Of 12 crystals of space group Cm, one is sought whose Debye temperature is 376 K, within 20 K. Runs use PET-MAD-S 1.6 in UPET, one candidate after another. Each candidate's mean atomic mass is known beforehand. The values are as follows.

```
candidate    mean atomic mass (u)
Li4La4Si5Ge                 56.89
In2TeS                      97.32
Ir3Te5Se                   143.74
Y3Sc3AlN7                   37.62
GaIn2As2P                   80.03
AlGaInSb3                   96.13
Si5PbC6                     34.97
AlGaSbAs                    73.35
Si3Ge7                      59.27
Al3GaBi2SbP                 90.17
Al6GaAs6N                   49.65
TaNb4N5                     62.26
```

Earlier results suggest a rule for crystals of space group Cm. Those with a higher mean atomic mass mostly show a lower Debye temperature, and the next candidate is picked accordingly. The search starts with AlGaInSb3, whose Debye temperature comes out at 235 K. Too low. The next candidate should have a lower mean atomic mass, so AlGaSbAs (73.35 u) is tried. It gives 301 K. Joining the last two points with a straight line gives a mean atomic mass near 47.46 u. Al6GaAs6N, with 49.65 u, is nearest among the rest and gives 402 K. Linear estimate from the last two results: a mean atomic mass of about 55.75 u. The closest remaining candidate is Li4La4Si5Ge, at 56.89 u. It gives 359 K. This is the crystal in question, and the search ends.